Tuning Mn3AlC (Pm-3m) to a target mean nearest-neighbour distance by way of the pressure

This search looks for the pressure that brings the mean nearest-neighbour distance of Mn3AlC (Pm-3m) to 2.0578 Å, within 0.0020 Å, using RPBE in VASP. Calculations are available at 0, 2.5, 5 and 10 GPa and at no other settings.

First run at 0 GPa gives 2.0740 Å.
Pressure usually brings the atoms closer together. With the current value too high, that points to 2.5 GPa, which gives 2.0654 Å.
Following a straight line through the last two runs, about 4.7 GPa should hit the target. At 5 GPa, the nearest setting available, the result is 2.0575 Å.
The search ends with this run, as the result lies within the tolerance.

Full run list, in order:

\begin{tabular}{lr}
\hline
pressure (GPa) & mean nearest-neighbour distance (Å) \\
\hline
0 & 2.0740 \\
2.5 & 2.0654 \\
5 & 2.0575 \\
\hline
\end{tabular}